### Identification among crystals with the half-Heusler structure of a crystal with a given lattice parameter a

The question addressed here is which of 10 crystals with the half-Heusler structure reaches a lattice parameter a of 5.2886 Å, with a tolerance of 0.0300 Å. It is answered by calculating the lattice parameter a with r2SCAN in VASP, candidate by candidate.

The mean atomic mass of each candidate is already known and is listed below.

| candidate | mean atomic mass (u) |
|---|---|
| YNiBi | 118.86 |
| MnAgSi | 63.63 |
| MnPdSb | 94.37 |
| NaZnN | 34.13 |
| ScNiAs | 59.52 |
| TmNiAs | 100.85 |
| TaRuP | 104.33 |
| TmNiSb | 116.46 |
| TmNiBi | 145.53 |
| NbRhSi | 74.63 |

Earlier results for crystals with the half-Heusler structure show that those with a higher mean atomic mass mostly have a larger lattice parameter a. This trend guides the choice of the next candidate.

The first candidate is TaRuP, whose lattice parameter a comes out as 5.8255 Å.

With the value too high, ScNiAs is chosen next for its lower mean atomic mass of 59.52 u. The calculation returns 5.7992 Å.

That is too high, so the next candidate has a lower mean atomic mass: NaZnN, at 34.13 u. It gives 5.2728 Å.

The result is within the tolerance, and the search ends with this crystal.